# On the biaxial strain in the (0001) plane required for a given minimum direct gap of BeO (wurtzite)

This problem asks for the biaxial strain in the (0001) plane that brings the minimum direct gap of BeO (wurtzite) to 7.46 eV, within 0.04 eV. Each run is an r2SCAN calculation in Quantum ESPRESSO 7.5. The geometries used here come from a relaxation carried out beforehand with PBE. Only the settings 0, +1.2, +2.4 and +3.6 % are available for the runs.

The first run, at 0 %, gives 8.19 eV. The first run, at the extreme setting, gave a value that was too high, which leaves only one direction open. The run at +2.4 % comes next and yields 7.68 eV. Drawing a straight line through the last two points puts the target near +3.4 %. The next run is therefore made at +3.6 %, the nearest available setting, and gives 7.44 eV. This is within the tolerance, and the search ends here.

For reference, all runs are collected in the following table in the sequence in which they were made.

| strain (%) | minimum direct gap (eV) |
|---|---|
| 0 | 8.19 |
| 2.4 | 7.68 |
| 3.6 | 7.44 |